The task is to find the biaxial strain in the (111) plane at which AlSb (zinc blende) has an in-plane stress of 2.343 GPa, give or take 0.200 GPa. We use PET-OMat-S+D3(BJ) in UPET and try one setting after another. Only -2, -1, +1 and +2 % are available as settings for the runs, and any answer must be chosen from among them.

We begin with a first run at +1 %, which gives 1.132 GPa.
With a value that is too low, we can use what physics tells us to pick the next setting. In this case more stretching needs more tensile stress, which points toward +2 %, and that setting gives 2.206 GPa.
That result is close enough to the target, 2.343 GPa, and the search ends after two runs.